Exercise: search 10 crystals of three elements for a refractive index of 2.121. The tolerance is 0.040. We calculate one candidate at a time with PBE in VASP. Earlier calculations give the minimum direct gap of each candidate. The table below lists these values.

```
candidate            minimum direct gap (eV)
AgBiO2 (R-3m)                          2.045
TiGeO3 (P4mm)                          2.660
ZrSO (half-Heusler)                    1.567
AlPO4 (I-4)                            5.654
Ga3AlN4 (Pm)                           2.217
Li4BrCl3 (R-3m)                        5.074
ZrSiO4 (F-43m)                         4.889
Al5InN6 (R3)                           2.829
LiIO3 (P6_3)                           3.748
Ga3InO6 (R3)                           1.975
```

We can use a trend found in earlier results for crystals of three elements. In these crystals, the refractive index is mostly lower where the minimum direct gap is larger. That guides our choice.

1. A first calculation for Ga3AlN4 yields a refractive index of 2.356.
2. That value is too high. A larger minimum direct gap should help, so we try Al5InN6 (2.829 eV). The result is 2.236.
3. The linear estimate gives a minimum direct gap of 3.416 eV. The best match left is LiIO3, at 3.748 eV. The calculation gives 1.908.

Consider the range that the search rule and the earlier results allow. The wanted minimum direct gap lies between 2.829 eV and 3.748 eV. We check the untried candidates against this range. None of them falls inside it. The best result remains 2.236, obtained for Al5InN6.